Screening substitution energies of germanium-doped crystals that contain phosphorus

Using PBEsol in VASP, candidates from 12 germanium-doped crystals that contain phosphorus are calculated one after the other until one has a substitution energy within 0.050 eV of 1.629 eV. Changes in volume per atom for each candidate, from earlier calculations:

\begin{tabular}{lrrr}
\hline
candidate & crystal structure & defect & change in volume (\%) \\
\hline
CaZn2P2 & P-3m1 & Ge-doped, cell of 30 atoms & 0.7 \\
AlIn4P5 & I-4 & Ge-doped, cell of 30 atoms & 0.8 \\
AlGa5As4P2 & Pmm2 & Ge-doped, cell of 24 atoms & 0.7 \\
Al4Sb3P & Pmm2 & Ge-doped, +2\% biaxial strain in the (001) plane, cell of 32 atoms & 0.4 \\
Al7Sb3As2P2 & R3m & Ge-doped, cell of 42 atoms & 0.0 \\
GaIn2P3 & I-4m2 & Ge-doped, −1\% biaxial strain in the (001) plane, cell of 30 atoms & 0.5 \\
AlGa3P4 & P-42m & Ge-doped, +2.4\% biaxial strain in the (001) plane, cell of 32 atoms & 0.4 \\
Sr3P4 & Fdd2 & Ge-doped, cell of 28 atoms & 1.2 \\
Ru4AsP & P4mm & Ge-doped, cell of 24 atoms & -0.1 \\
NaPN2 & I-42d & Ge-doped, cell of 32 atoms & 3.1 \\
In5As2P3 & R3m & Ge-doped, cell of 30 atoms & 0.0 \\
AgP2 & P2\_1/c & Ge-doped, cell of 24 atoms & 0.3 \\
\hline
\end{tabular}

Within germanium-doped crystals that contain phosphorus, earlier results mostly pair a larger change in volume per atom with a higher substitution energy. The selection follows this. Ge-doped CaZn2P2 is calculated first and gives 1.540 eV. Since this falls short, a candidate with a larger change in volume per atom is chosen: Ge-doped AlIn4P5 (0.8 %), which returns 1.609 eV. This is the crystal we were looking for, so the search stops here.